### Dependence of the strain normal to the plane of Zr2HfTiN4 (Pmm2) on biaxial strain in the (001) plane

At which biaxial strain in the (001) plane does the strain normal to the plane of Zr2HfTiN4 (Pmm2) come to 2.086 %, within 0.200 %? The question is addressed by calculations with r2SCAN, carried out in VASP 6.6.1. Because the runs were restricted to -3, -1.5, +1.5 and +3 %, intermediate settings are not considered here.

The first run, at -1.5 %, gives 1.051 %.

As the result is too low and a crystal that is stretched in a plane usually gets thinner across it, the search moves to -3 %. That run gives 2.201 %.

This lies within the tolerance, and the search ends.